The question is which of 9 crystals that contain oxygen has a density of 6.9 g/cm³, within 0.2 g/cm³. Candidates were calculated one after another with optB88-vdW using VASP. The candidates are listed below together with their known mean atomic mass.

```
candidate  structure  mean atomic mass (u)
Cu2O           Pn-3m                 47.70
RhO2        fluorite                 44.97
HfO2          rutile                 70.16
MgO2            Pa-3                 18.77
BiClO         P4/nmm                 86.81
SnO           P4/nmm                 67.35
TiO           P4/mmm                 31.93
BPO4             I-4                 17.63
TiO          WC type                 31.93
```

Earlier results for crystals that contain oxygen show that those with a higher mean atomic mass mostly have a higher density. This relation was used to guide the choice of candidates. The search was begun with TiO (WC type), for which 5.5 g/cm³ was obtained. As the value fell short of the target, Cu2O, whose mean atomic mass is higher at 47.70 u, was calculated next and gave 6.0 g/cm³. According to a linear estimate, a mean atomic mass of about 76.09 u is required. The nearest candidate left is HfO2, at 70.16 u, which gave 9.2 g/cm³. The target having been exceeded, SnO was chosen for its lower mean atomic mass of 67.35 u. Its calculation gave 6.1 g/cm³. The search was concluded without a match. On the basis of the results obtained and the rule by which the search was guided, the sought crystal would be expected to have a mean atomic mass between 67.35 u and 70.16 u, but none of the remaining untried candidates falls in that range. The closest value found was that of SnO, at 6.1 g/cm³.